The candidates are 8 crystals of the CsCl type. The goal is a lattice parameter a of 3.5539 Å, within 0.0300 Å. We calculate the lattice parameter a of one candidate after another, with r2SCAN in VASP. The candidates and their known mean atomic mass are listed here.

| candidate | mean atomic mass (u) |
|---|---|
| NbRu | 97.0 |
| CuF | 41.3 |
| AlIr | 109.6 |
| AlCo | 43.0 |
| AlRh | 64.9 |
| VSi | 39.5 |
| AuSb | 159.4 |
| SnTe | 123.2 |

The rule for crystals of the CsCl type is simple. A higher mean atomic mass mostly comes with a larger lattice parameter a. So mean atomic mass guides the search. The first candidate is VSi. Its lattice parameter a comes out as 2.9548 Å. The value is too low. A higher mean atomic mass should help, so we try AlIr (109.6 u). It gives 2.9943 Å. Too low. Next is AuSb, whose mean atomic mass is higher (159.4 u). The result is 3.5451 Å. So this is the crystal we wanted. It meets 3.5539 Å.